This search looks for the biaxial strain in the (001) plane at which the density of ZrHf3O8 (P-4m2) comes to 9.37 g/cm³, within 0.03 g/cm³. Each run uses PBE in GPAW 26.7.0. Only the values -2.4, -1.2, 0, +1.2 and +2.4 % can be sampled in the calculations.

The starting point is 0 %. It gives 9.20 g/cm³. The last value was too low. It is known that stretching a crystal usually lowers its density. This points to -1.2 % as the next setting. The run gave 9.37 g/cm³. The value is within the tolerance. No further runs are needed. The search took two runs.